We want the biaxial strain in the (001) plane at which NiIrRu2Si8 (P2/m) has a strain normal to the plane of -1.282 %, give or take 0.100 %. The runs below use r2SCAN in VASP 6.6.1. You can't pick an arbitrary value here. Runs are possible only at -1, -0.5, +0.5 and +1 %.

The first run, at -0.5 %, gives 0.800 %. The value so far is too high. Since a crystal that is stretched in a plane usually gets thinner across it, the next setting to try is +0.5 %, and that gives -0.669 %.

A straight line through the last two runs reaches the target at about +0.92 %. The nearest available setting is +1 %, which gives -1.250 %. That meets the target within the tolerance, and the search ends here.